The question addressed here is which strain along [0001] under uniaxial stress gives Zr2HfCN2 (P3m1) a mean nearest-neighbour distance of 2.2786 Å, to within 0.0008 Å. Runs are carried out with PBEsol in VASP 6.6.1. It should be borne in mind that the workflow permits runs at -2.4, -1.2, 0, +1.2 and +2.4 % alone.

Run one is made at 0 % and gives 2.2743 Å.

The value so far is too low. Since stretching a crystal usually moves its atoms apart, the next setting lies on the side this indicates, and +2.4 % gives 2.2825 Å.

The last two points, joined by a straight line, meet the target at around +1.3 %. Taking the nearest available setting, +1.2 %, the result is 2.2784 Å.

With this the target of 2.2786 Å is met to within tolerance, and no further runs are needed.

The table below gives each of the runs described above, in the order in which they were completed.

```
strain (%)	mean nearest-neighbour distance (Å)
0	2.2743
2.4	2.2825
1.2	2.2784
```